Using PET-OMAD-S+D3(BJ) in UPET, I searched for the pressure at which MoSeS (P-6m2) has a volume per atom of 17.164 Å³, within 0.030 Å³. The available runs are at 0, 1, 2 and 3 GPa, and computing at any other setting was not possible.

At 0 GPa, the first calculation comes out at 17.412 Å³. Given that pressure lowers the volume per atom and that the result is too high, 1 GPa is next. That run returned 17.179 Å³. Close enough: the result is within tolerance, and two runs were needed in total.